Find the thickness of a hydrogen-capped film with (110) faces at which SnC (zinc blende) has a minimum direct gap of 2.62 eV, within 0.04 eV. The runs use WC in SIESTA 5.4.2. Structures: relaxed with PBEsol before the calculations reported here. The search is restricted to 5.3, 7.1, 8.9 and 10.7 Å, since no other settings can be run.

A first run at 8.9 Å yields 1.94 eV.
One run below the target fixes no direction, so a second is made at 10.7 Å, giving 1.80 eV.
Moving this way made things worse. A run at 7.1 Å, on the other side, gives 2.23 eV.
The last step went the right way but not far enough, so the next run is at 5.3 Å, further on. It gives 2.62 eV.
The result meets the target 2.62 eV within the tolerance, so no further run is needed.